**Adjusting biaxial strain in the (111) plane to reach a chosen band gap in Mg3ZnTe4 (P-43m)**

Aim: find the biaxial strain in the (111) plane at which the band gap of Mg3ZnTe4 (P-43m) reaches 1.37 eV, within 0.02 eV. Calculations with PBEsol in VASP answer this. Runs are possible only at 0, +1.5, +3 and +4.5 %.

At 0 %, the first run gives 1.84 eV. The first run used a setting at one end of the range. Its value was too high. Only settings on one side remain. The next run uses +1.5 %. It gives 1.67 eV. A linear estimate from the last two runs gives about +4.1 %. The run is made at +4.5 %, the nearest setting. Result: 1.36 eV. The result is close enough to the target. No further run is needed.